Matching a target heat capacity at 300 K within crystals of two elements

Target: a heat capacity at 300 K of 25.61 J/(K·mol of atoms), within 0.20 J/(K·mol of atoms), among 11 crystals of two elements. Candidates are computed in turn with PBEsol in VASP.

Earlier calculations already provide the volumes per atom of the candidates, shown here:

```
candidate,structure,volume per atom (Å³)
BaPb,Cmcm,40.3
YNi2,cubic Laves,14.7
LaBi3,Cu3Au type,30.1
PdRu,P4/mmm,13.9
RuS2,Pa-3,14.5
LaPt,Cmcm,24.3
Ca2Sb,I4/mmm,30.6
GeC,zinc blende,11.9
SrI2,fluorite,41.2
WMo,Cmmm,15.5
YSb,rock salt,28.6
```

Earlier results for crystals of two elements show that a larger volume per atom mostly goes with a higher heat capacity at 300 K, which guides the choice.

1. Starting with YNi2, the calculated heat capacity at 300 K is 24.48 J/(K·mol of atoms).
2. The result is too low. Next comes WMo, whose volume per atom is larger (15.5 Å³). It gives 23.94 J/(K·mol of atoms).
3. The result for WMo moved away from the target, against the rule of thumb, so volume per atom is not all that counts. The search goes on. Since the result falls short of the target, the next candidate is chosen with a larger volume per atom. This is LaPt, with a volume per atom of 24.3 Å³, and its calculation yields 25.48 J/(K·mol of atoms).

With this result the search has found its crystal, after three runs.